Choosing the pressure that gives Al2Ga2InSb5 (Imm2) a target density

The pressure is varied until the density of Al2Ga2InSb5 (Imm2) lies within 0.030 g/cm³ of 5.531 g/cm³. The density is obtained with PBE+D3(BJ) in CP2K. Only the settings 0, 2, 4 and 6 GPa are available for calculation.

Run 1 is at 0 GPa and gives 5.017 g/cm³. The search has so far given a value that is too low. We used the fact that pressure raises the density to choose the next setting. That setting is 2 GPa. The result is 5.207 g/cm³. A straight line through the last two runs reaches the target at about 5.4 GPa. The nearest available setting is 6 GPa, which gives 5.529 g/cm³. This is within the tolerance. The search is complete.